We determine, with r2SCAN in VASP, the share of Br replaced by I at which CsCdBr3 (cubic perovskite) attains a maximum zone-centre vibration frequency of 140.76 cm⁻¹ to within 3.00 cm⁻¹. The accessible settings are restricted to 0, 33.3, 66.7, 83.3 and 100 %.

The run at 66.7 % returns 147.26 cm⁻¹. A second point is needed, as the value is too high and its trend unknown. At 100 %, it is 131.97 cm⁻¹.

The linear estimate is about 81 %. Its nearest available setting, 83.3 %, returns 139.94 cm⁻¹. This satisfies the tolerance, and the search is complete after three runs.